We look for the share of Li replaced by Na at which LiNbO3 (C2/c) has a volume per atom of 11.921 Å³, within 0.060 Å³. The runs use PBEsol in the unnamed plane-wave code. Admissible settings: 0, 25, 50, 75 and 100 %. No intermediate values can be computed.

First run: 100 %, result 13.819 Å³. The first run used a setting at one end of the range, and its value was too high. Only settings on one side remain, so the next run uses 50 %. It gives 13.093 Å³. Since the last step fell short, 25 % is tried next. The result is 12.087 Å³. Not yet far enough. Continuing to 0 % yields 11.940 Å³. This meets the target 11.921 Å³ within the tolerance. The search ends, having taken four runs.